**Adjustment of share of Te replaced by Se to obtain a prescribed lattice parameter a for InBi2SbTe6 (Cm)**

The target is a lattice parameter a of 19.4617 Å for InBi2SbTe6 (Cm), with an accepted deviation of 0.0400 Å. The required share of Te replaced by Se is found from a series of PET-OMat-S+D3(BJ) calculations in UPET 0.3.1. Only the settings 0, 33.3, 50, 83.3 and 100 % are available for runs.

The initial setting is 0 %, for which the calculation gives 20.0272 Å. Because the first run was placed at the end of the available range and its value was too high, the search is restricted to the settings on one side. The next run uses 50 %, and 19.5421 Å is obtained.

To continue the change that moved the value toward the target, the next run is placed at 83.3 %. The result is 19.3617 Å. Neither 50 % nor 83.3 % gives a result within the tolerance, although the target of 19.4617 Å lies between their results and no setting exists between them. The nearest result is 19.5421 Å, obtained for 50 %. By straight-line interpolation, the target would be reached at about 65 %.